Calculations with HSE06@PBE in GPAW 26.7.0 were used to find the share of Sn replaced by Ge at which the band gap of MgSn3O4 (P2_1/m) came to 1.1 eV, to within 0.1 eV. Before these calculations, all structures had been relaxed with PBEsol. Runs were available for 0, 16.7, 50, 83.3 and 100 %, and only for these.

At 0 %, the starting point, the result was 0.9 eV. The value from the first run was too low. That run had used an extreme setting, so all remaining settings lay on one side of it, and 50 % came next, giving 1.4 eV. Taking a straight line through the previous two runs, the target lay at about 20 %. 16.7 % was the nearest setting available and gave 1.1 eV. With this the target of 1.1 eV was met within the tolerance, and the search stopped.

The following table records every run in the order it was made.

```
share replaced (%),band gap (eV)
0,0.9
50,1.4
16.7,1.1
```